Calculations with AM05 in VASP are made one candidate at a time, to find which of 11 crystals that contain platinum has a density of 4.91 g/cm³, within 0.40 g/cm³.

Already on hand for all candidates is the mean atomic mass, given below.

<table>
<tr><th>candidate</th><th>structure</th><th>mean atomic mass (u)</th></tr>
<tr><td>AlPt3</td><td>Cu3Au type</td><td>153.06</td></tr>
<tr><td>MnAgPtGe</td><td>F-43m</td><td>107.63</td></tr>
<tr><td>AlCuAgPt</td><td>Pmmm</td><td>98.37</td></tr>
<tr><td>Zr4PdPt3Ge4</td><td>P-43m</td><td>112.26</td></tr>
<tr><td>Pt4GeSn</td><td>P-6m2</td><td>161.94</td></tr>
<tr><td>FePt</td><td>P4/mmm</td><td>125.46</td></tr>
<tr><td>Be12Pt</td><td>I4/mmm</td><td>23.33</td></tr>
<tr><td>AuPtSnBi</td><td>P3m1</td><td>179.94</td></tr>
<tr><td>MnPt3</td><td>Cu3Au type</td><td>160.04</td></tr>
<tr><td>PtSi</td><td>zinc blende</td><td>111.58</td></tr>
<tr><td>FePt3</td><td>P4/mmm</td><td>160.27</td></tr>
</table>

For crystals that contain platinum, earlier calculations suggest that the density is mostly higher when the mean atomic mass is higher. The choice of candidates follows that trend.

The search starts with MnAgPtGe, which gives 11.76 g/cm³. Above the target, then. Next in line is Be12Pt, chosen for its lower mean atomic mass of 23.33 u, and it gives 4.64 g/cm³. That matches the target of 4.91 g/cm³, so this crystal is the one sought.